For LaN (rock salt), the mean nearest-neighbour distance is to be brought to 2.6177 Å, within 0.0030 Å, by choosing the pressure. Calculations with vdW-DF3-opt2 in Quantum ESPRESSO 7.5 at different settings settle the question. Here the available settings are 0, 3, 6 and 9 GPa, and results exist for no others.

We begin at 0 GPa and obtain 2.6364 Å. We know that pressure usually brings the atoms closer together. With the value so far too high, this tells us to continue with 6 GPa, and that run yields 2.6004 Å.

Drawing a straight line through the last two results, we expect the target near 3.1 GPa. We therefore run at 3 GPa, the closest available setting, and obtain 2.6178 Å. That is close enough to the target, and the search is complete after three runs.